This search looks for the strain along a shortest lattice vector under uniaxial stress at which the electron affinity of Bi2Sb2Te5Se (single layer) hits 4.41 eV to within 0.01 eV, using RPBE as implemented in PySCF. We did not relax the structures again here. They come from an earlier relaxation with PBEsol. Runs are possible only at 0, +0.75, +1.5 and +3 %.

At 0 % the result is 4.29 eV.

The first run sat at one end of the available range and came out too low, so only settings on one side remain. The next run uses +1.5 % and gives 4.41 eV. That is close enough to 4.41 eV to count, so the search ends after two runs.